At which pressure does the change in volume per atom of AlIr (CsCl type) reach -4.3 %, within 0.2 %? r2SCAN calculations in VASP answer this. The set of possible settings consists of 4, 8, 12 and 16 GPa and nothing in between.

We start at 8 GPa and obtain -2.9 %. The result lies above the target. To find the direction, we run at 4 GPa, which yields -1.5 %. Through the last two results, a straight line hits the target near 12.0 GPa. At 12 GPa, the nearest setting we can use, we get -4.2 %. With this run the target -4.3 % is met within the tolerance. The search is complete after three runs.

The table lists every run described above, in the order in which we make them.

| pressure (GPa) | change in volume (%) |
|---|---|
| 8 | -2.9 |
| 4 | -1.5 |
| 12 | -4.2 |